We look for a crystal with a band gap of 3.212 eV, within 0.100 eV, among 10 crystals that contain oxygen. Each candidate is calculated separately with r2SCAN+D3(BJ), using VASP. The calculations start from structures that had previously been relaxed with PBEsol. For all candidates, the mean atomic mass is known in advance, as shown below.

| candidate | structure | mean atomic mass (u) |
|---|---|---|
| SiGeO4 | I4_1md | 27.5 |
| CaSnO3 | R-3 | 41.4 |
| Cu2O | Pn-3m | 47.7 |
| SrCaO2 | P-6m2 | 39.9 |
| SiGeSn2O8 | Cmm2 | 38.8 |
| GaInCdO4 | R3m | 51.6 |
| Si2GeSnO8 | Immm | 31.3 |
| SiO2 | P3_121 | 20.0 |
| KSbO3 | Pnma | 41.8 |
| ZnSn5O6 | P-3m1 | 62.9 |

In earlier results for crystals that contain oxygen, candidates with a higher mean atomic mass have mostly had a smaller band gap. This is used here to narrow the choice.

The first candidate is GaInCdO4, and its band gap comes out as 1.184 eV. The result lies below the target, so the next choice is SiGeSn2O8, with a lower mean atomic mass of 38.8 u. This gives 2.146 eV. A straight line through the last two results puts the target at a mean atomic mass of about 24.6 u. Of the crystals left, SiGeO4 comes nearest (27.5 u), and it gives 3.804 eV. Joining the last two results with a straight line points to a mean atomic mass of about 31.5 u. Among those still untried, Si2GeSnO8 (31.3 u) is nearest, and its result is 3.228 eV. The value of 3.228 eV for Si2GeSnO8 satisfies the target of 3.212 eV, and the search is complete after four runs.